Using PBEsol in Quantum ESPRESSO 7.5, we calculate the transverse speed of sound of ScAlN2 (P-4m2) at several settings of the biaxial strain in the (001) plane, looking for the one that gives 3.941 km/s within 0.020 km/s. Runs are available at -2.4, -1.6, -0.8 and 0 % and at no other settings.

A first calculation at 0 % yields 4.163 km/s. The value from the first run, made at the end of the range, is too high. The remaining settings all lie on one side, so -1.6 % comes next. It yields 3.937 km/s. This is within the tolerance of the target, so the search ends here after two runs.